Task: find the strain along [100] under uniaxial stress that gave ZrTiPb2O6 (Pmm2) a transverse strain of 0.533 %, to within 0.070 %. The calculations were done with PBEsol in VASP. Runs could be carried out only at -1.5, -0.75, +0.75 and +1.5 %, so the search was restricted to these settings.

Starting at -1.5 %, we found 0.669 %. At this stage the value was too high. It is known that a crystal that is stretched in one direction usually shrinks across it. The search therefore continued with +0.75 %, and the result was -0.289 %. Since the results at -1.5 % and +0.75 % bracketed the target, we tried -0.75 %, which lies between them, and obtained 0.312 %. Between -1.5 % and -0.75 % there were no further settings to try. The target, 0.533 %, lay between their results, and both missed it by more than the tolerance. The closest result was 0.669 %, from -1.5 %. A linear interpolation reached the target at about -1.21 %.